Among 10 crystals of three elements, the one with a density of 8.52 g/cm³, within 0.20 g/cm³, is sought. The density is calculated for one candidate at a time, with PBEsol in the unnamed code.

The candidates are listed below, with their known mean atomic mass.

```
candidate         structure  mean atomic mass (u)
Y2Hf3O9                  P1                 61.23
ScAlN2             I4_1/amd                 24.99
K2SnCl6               Fm-3m                 45.51
TaAgO3     cubic perovskite                 67.36
TlGaO2                 R-3m                 76.53
BaSnO3     cubic perovskite                 60.81
K2SnBr6               Fm-3m                 75.15
Ta4GaSe8              F-43m                109.64
Zn2SnO4              spinel                 44.78
K2NiO2               I4/mmm                 33.78
```

It has been found for crystals of three elements that, where the mean atomic mass is higher, the density is mostly higher as well. This guides the search. The first choice is K2SnBr6, with a result of 3.85 g/cm³. Too low a value is found. Next comes Ta4GaSe8, whose mean atomic mass is higher, at 109.64 u. The result is 8.57 g/cm³. The search ends with Ta4GaSe8. Its result, 8.57 g/cm³, meets the target of 8.52 g/cm³. The total is two runs.